Screening crystals that contain tungsten by formation energy

The goal is a formation energy of 0.4738 eV/atom, within 0.0800 eV/atom. The candidates are 12 crystals that contain tungsten. We calculate them one after the other with PBEsol, using VASP 6.6.1. Earlier calculations provide one more number per candidate, the mean nearest-neighbour distance. See the table.

| candidate | mean nearest-neighbour distance (Å) |
|---|---|
| WS3 (P4/nmm) | 2.21 |
| NbW2Mo (C2/m) | 2.74 |
| Rh2W2C (R-3m) | 2.34 |
| Al6WMo (P4/mmm) | 2.68 |
| W2Si3Ge (Amm2) | 2.61 |
| TaNb2W3C5 (Cm) | 2.11 |
| WMo3 (Cmmm) | 2.71 |
| Hf2WMoO10 (Cm) | 1.88 |
| W3SiO8 (Immm) | 1.86 |
| AgW3 (R-3m) | 2.66 |
| TaWN2 (P-3m1) | 2.19 |
| Ti2W3CN4 (P3m1) | 2.14 |

Which candidate comes next? For crystals that contain tungsten, earlier results help. A larger mean nearest-neighbour distance there mostly means a higher formation energy. The search begins with Ti2W3CN4, which gives -0.9485 eV/atom. Too low. We move to a larger mean nearest-neighbour distance and choose AgW3, whose mean nearest-neighbour distance is 2.66 Å. The result is 0.4616 eV/atom. This is the crystal we were looking for.